Adjusting the strain along [001] under uniaxial stress to bring PbTe (rock salt) to a target volume per atom

The task is to find the strain along [001] under uniaxial stress for which the volume per atom of PbTe (rock salt) equals 35.245 Å³, allowing 0.020 Å³. Runs are done with SevenNet-0 in SevenNet. Calculations are limited to the settings -1.5, -1, -0.5 and 0 %.

Began at 0 % and got 35.411 Å³. As the value is too high and stretching a crystal usually gives it more volume, the search moves to -1 %. This gives 35.099 Å³. Drawing a straight line through the last two points puts the target near -0.53 %. The closest setting on offer is -0.5 %. Result: 35.253 Å³. Inside the tolerance, so search finished. Total: three runs.